### The biaxial strain in the (001) plane at which K6ZnCdH10 (I-42m) reaches a chosen in-plane stress

The in-plane stress of K6ZnCdH10 (I-42m) depends on the biaxial strain in the (001) plane, and the task is to find the setting at which it equals 0.226 GPa within 0.050 GPa. All calculations use PET-OMat-S in UPET. Only the settings -2, -1, +1 and +2 % are available for the runs.

As a starting point, a run at +2 % yields 0.489 GPa. More stretching needs more tensile stress, as is known from physics. With the current value too high, this fixes the side on which the next setting lies, and -1 % was therefore run. Its result was -0.284 GPa.

Drawing a straight line through the last two runs places the target near +1.0 %. The closest setting that can be used is +1 %, and there the result is 0.252 GPa. The value now agrees with the target of 0.226 GPa within the tolerance, and the search is complete after three runs.